## Locating a target volume per atom among crystals of space group Im-3m that contain phosphorus

Calculations with PBE in VASP, made for one candidate at a time, are to find which of 9 crystals of space group Im-3m that contain phosphorus has a volume per atom of 29.45 Å³, within 0.60 Å³.

The search can draw on the mean atomic mass of each candidate, already known and given in the table below.

```
candidate  mean atomic mass (u)
Sn4P                     101.16
P4C                       27.18
GeP4                      39.31
Al4P                      27.78
P3C                       26.23
SnP4                      48.52
Si4P                      28.66
Si2P3                     29.82
Ga4P                      61.97
```

Among crystals of space group Im-3m that contain phosphorus, a higher mean atomic mass has mostly gone together with a larger volume per atom in earlier results, and the choice of candidates follows this trend.

The first candidate is Ga4P, whose volume per atom comes out as 20.58 Å³.

Since the value is too low, Sn4P is chosen next for its higher mean atomic mass of 101.16 u. It yields 29.15 Å³.

The value matches 29.45 Å³ within the tolerance, so this is the crystal sought.